Searching bismuth-doped crystals for a given substitution energy

The task is to find, among 8 bismuth-doped crystals, a crystal with a substitution energy of 1.15 eV within 0.09 eV. We use SevenNet-l3i5+D3(BJ) in SevenNet 0.13.0 and treat the candidates one by one. The starting point is the change in volume per atom of each candidate, which earlier calculations supply as follows.

| candidate | crystal structure | defect | change in volume (%) |
|---|---|---|---|
| PtSeS | P3m1 | Bi-doped, cell of 24 atoms | 3.6 |
| CdCu2SiSe4 | I-4 | Bi-doped, cell of 32 atoms | 1.6 |
| Ag3SbS3 | R3c | Bi-doped, cell of 28 atoms | -0.4 |
| ZrGe3O8 | Immm | Bi-doped, cell of 24 atoms | 6.4 |
| Sn2SeS3 | R-3m | Bi-doped, cell of 24 atoms | 1.8 |
| Mo2Se3S | P3m1 | Bi-doped, cell of 24 atoms | 6.0 |
| WMoTe2S2 | P3m1 | Bi-doped, cell of 24 atoms | 1.7 |
| KMgAs | Pmmn | Bi-doped, −3% biaxial strain in the (100) plane, cell of 24 atoms | 1.8 |

Among bismuth-doped crystals, a larger change in volume per atom mostly goes with a higher substitution energy, as earlier results show. The search uses this relation to choose its candidates.

The search starts with Bi-doped Mo2Se3S. Its substitution energy is 3.90 eV. Too high a value calls for a smaller change in volume per atom. With 1.6 %, Bi-doped CdCu2SiSe4 fits, and its calculation yields 1.16 eV. With this crystal the search reaches its goal. It takes two runs in all.